What biaxial strain in the (001) plane gives TaNbP2 (Pc) a density of 9.068 g/cm³, within 0.020 g/cm³? PET-OMat-S+D3(BJ) calculations in UPET provide the answer. The choice is limited to -2, -1, 0, +1 and +2 %, since runs are possible only there.

The first result, at 0 %, is 8.969 g/cm³. So far the result is too low, and stretching a crystal usually lowers its density. The search therefore continues with -2 %, giving 9.154 g/cm³.

By a straight line through the last two points the target lies at about -1.1 %. The run at -1 %, nearest to it, gives 9.061 g/cm³. The result is within the tolerance, and no further run is needed.

For reference, the runs are listed below in the order they were made.

| strain (%) | density (g/cm³) |
|---|---|
| 0 | 8.969 |
| -2 | 9.154 |
| -1 | 9.061 |